## Screening of sheets that contain gallium for a target ionisation energy

Sought: which of 12 sheets that contain gallium has an ionisation energy of 6.1 eV, within 0.1 eV. The ionisation energy is calculated with PBE+D3(BJ) in the unnamed code, one candidate at a time. Known band gap of the candidates, from previous calculations:

| candidate | form | band gap (eV) |
|---|---|---|
| Ga2SeS | single layer | 2.216 |
| ZnGa2S4 | 2 layers | 1.127 |
| GaIn3Se3S | 2 layers | 1.146 |
| Ga3InSe4 | 2 layers | 1.302 |
| GaSe | turned 180°, Se over Ga | 1.523 |
| Ga3Te2Se | single layer | 1.561 |
| GaIn2Se3 | single layer | 1.732 |
| GaS | 4 layers | 1.733 |
| AlGaTe2 | 2 layers | 1.332 |
| Li3AlGa2S6 | single layer | 2.749 |
| Ga3SeS2 | single layer | 2.212 |
| GaTeCl | 2 layers | 2.216 |

Previous results for sheets that contain gallium indicate that a larger band gap mostly comes with a higher ionisation energy. Candidates were chosen with this in mind. AlGaTe2 is calculated first. Its ionisation energy comes out as 5.2 eV. Too low. Next comes Ga3SeS2, whose band gap is larger (2.212 eV). Result: 6.0 eV. The crystal sought has been found.